**Search over strain along [001] under uniaxial stress for a target effective hole mass of Mo4TeSe7 (Cm)**

This section finds the strain along [001] under uniaxial stress giving Mo4TeSe7 (Cm) an effective hole mass of 0.972 mₑ, within 0.005 mₑ, using r2SCAN+D3(BJ) calculations in VASP 6.6.1. Calculations are available only at -1, 0, +1 and +2 %.

The search starts at 0 %, which gives 0.999 mₑ.

This is too high. A single run does not show which direction lowers the value, so a second run is made at -1 %. It gives 1.032 mₑ.

Fitting a straight line to the last two results puts the target near +0.8 %. The run at +1 %, the closest available setting, gives 0.969 mₑ.

This value meets the target within the tolerance, and the search is finished after three runs.